# Which share of Ag replaced by Cd brings the volume per atom of InAg3 (Cu3Au type) to a set value?

At which share of Ag replaced by Cd does the volume per atom of InAg3 (Cu3Au type) reach 18.30 Å³, within 0.20 Å³? You answer this with PBEsol calculations in VASP. For this task, you pick your runs from 0, 16.7, 50, 83.3 and 100 % and from nothing else.

At 83.3 %, the first calculation yields 21.20 Å³. The value is above the target. A single run gives no direction, so you try 100 % next and get 22.07 Å³. The last two runs, joined by a straight line, suggest about 28 %. The closest available choice is 16.7 %, and it yields 18.22 Å³. That meets the target within the tolerance. The search ends here, after three runs.

All runs from the steps above appear in the next table, in the order in which they were made.

| share replaced (%) | volume per atom (Å³) |
|---|---|
| 83.3 | 21.20 |
| 100 | 22.07 |
| 16.7 | 18.22 |